The goal is an effective electron mass of 1.2 mₑ, with a tolerance of 0.1 mₑ, among 11 crystals that contain antimony. We work through them one by one with TPSS calculations in VASP 6.6.1. Before these calculations, the crystal structures had already been relaxed with PBE. The table below lists the band gap for every candidate, taken from earlier calculations.

| candidate | band gap (eV) |
|---|---|
| Hf2AgSbO6 (R3) | 2.953 |
| Ta3SbO10 (Pm) | 1.690 |
| AgSn2SbO6 (R3) | 1.622 |
| Ag6BiSbSe6 (R3) | 0.738 |
| Li2TaSbO6 (R3) | 3.107 |
| TaSbO5 (Amm2) | 1.174 |
| B5Sb3As2 (R3m) | 0.617 |
| BiSbO4 (Cmmm) | 0.903 |
| Al5Sb3As2 (R3m) | 0.702 |
| TiCdSbN (P3m1) | 0.502 |
| PbSbAsO6 (P312) | 2.039 |

Among crystals that contain antimony, a larger band gap has mostly gone with a larger effective electron mass in earlier results, so we can use the band gap as a guide.

First we calculate TiCdSbN. The result is 0.4 mₑ. Too low. We go to a larger band gap and take Hf2AgSbO6, whose band gap is 2.953 eV. That gives 1.2 mₑ. That is within the tolerance, so this crystal is the one we were looking for, found after two runs.